**Search over thickness of a film with (0001) faces for the mean nearest-neighbour distance of Ag (P6_3/mmc)**

Which thickness of a film with (0001) faces brings the mean nearest-neighbour distance of Ag (P6_3/mmc) to 2.877 Å, within 0.002 Å? EAM calculations in LAMMPS 22 Jul 2025 are made at several settings to find out. Runs are available only at 4.8, 7.3, 12.1 and 16.9 Å.

A first calculation at 12.1 Å yields 2.871 Å.
Too low, but the direction is not yet known, so the next run is at 4.8 Å. It gives 2.843 Å.
Because the last change moved away from the target, the next run goes to 16.9 Å and yields 2.877 Å.
The value is close enough to the target, so no further run is needed. The search took three runs.